**Finding the right strain along [110] under uniaxial stress for a chosen volume per atom in Al2CoO4 (spinel)**

The aim is to find the strain along [110] under uniaxial stress that gives Al2CoO4 (spinel) a volume per atom of 9.082 Å³, within 0.007 Å³. This is worked out with a series of calculations using LDA in VASP. The possible settings are -3.6, -2.4, -1.2 and 0 %. Runs at other values are not an option.

The search opens at 0 %, with a result of 9.175 Å³. The value so far is too high. Since stretching a crystal usually gives it more volume, the next setting to try is -1.2 %, which gives 9.133 Å³.

A linear estimate from the last two runs points to about -2.7 %. The nearest setting we can use is -2.4 %, and it gives 9.085 Å³. This is close enough to the target of 9.082 Å³, and the search stops.

For reference, here are all the runs, in the order they were carried out.

```
strain (%)  volume per atom (Å³)
0                          9.175
-1.2                       9.133
-2.4                       9.085
```